# Finding the biaxial strain in the (0001) plane that gives GaAlN2 (R3m) a wanted density

Question: at what biaxial strain in the (0001) plane is the density of GaAlN2 (R3m) equal to 4.678 g/cm³, within 0.010 g/cm³? Method: PBEsol calculations with Quantum ESPRESSO 7.5. Keep in mind that runs can be done at -1.6, -0.8, 0, +0.8 and +1.6 % and nowhere in between.

A first run at 0 % gives 4.730 g/cm³. The current value is too high. Since stretching a crystal usually lowers its density, we choose +0.8 %, and the result is 4.671 g/cm³. This meets the target of 4.678 g/cm³: +0.8 % gives 4.671 g/cm³, and the search ends after two runs.